To find the biaxial strain in the (001) plane at which SiGe2SnO8 (P-1) has a band gap of 2.696 eV (within 0.020 eV), calculations were run with r2SCAN+rVV10 using the unnamed plane-wave code. The crystal structures had been relaxed with PBEsol before these calculations were made. The settings covered by the runs are -1, 0, +1 and +2 %. No other settings can be checked with this data.

The first run, at 0 %, gives 2.550 eV. Since the value is too low and the direction is not yet known, a second run is made at +2 %. The result is 2.288 eV. A linear estimate from the last two runs gives about -1.1 %. The next run is therefore at -1 %, the nearest available setting, and the result is 2.691 eV. Since this falls within the tolerance, the search is complete.